### Crystals that contain sodium: a search by minimum direct gap

Which of 11 crystals that contain sodium has a minimum direct gap of 4.005 eV, within 0.300 eV? The minimum direct gap is calculated for one candidate at a time, with r2SCANh in VASP. All structures had been relaxed with PBEsol first. That is a different method from the one used here.

Each candidate's mean atomic mass is known in advance. It is given below.

| candidate | structure | mean atomic mass (u) |
|---|---|---|
| Na2S3 | Cmc2_1 | 28.43 |
| Na2LiScF6 | Fm-3m | 21.19 |
| NaSbF6 | Fm-3m | 32.34 |
| BaNaCeSbO6 | F-43m | 51.82 |
| NaLaTi2O6 | P4/mmm | 35.36 |
| Na2ScAgF6 | Fm-3m | 31.28 |
| NaAsF6 | Fm-3m | 26.49 |
| NaHF2 | R-3m | 15.50 |
| Na2Se3 | Cmc2_1 | 56.58 |
| Na2ScCuF6 | Fm-3m | 26.85 |
| Na2Te | antifluorite | 57.86 |

Earlier results for crystals that contain sodium show that a higher mean atomic mass mostly goes with a smaller minimum direct gap. We use this to choose.

We begin with Na2ScCuF6 and get 1.451 eV. The value is too low. A lower mean atomic mass should help, so we try NaHF2 (15.50 u). It gives 8.798 eV. A linear estimate from the last two results gives a mean atomic mass of about 22.90 u. The closest remaining candidate is Na2LiScF6 (21.19 u). Its result is 8.132 eV. This is too high, so we need a higher mean atomic mass. NaAsF6 has 26.49 u. Its result is 6.974 eV. Answer: none. After four runs, the wanted mean atomic mass should fall between 26.49 u and 26.85 u. None of the remaining candidates has a mean atomic mass in that interval. The nearest result was Na2ScCuF6's, at 1.451 eV.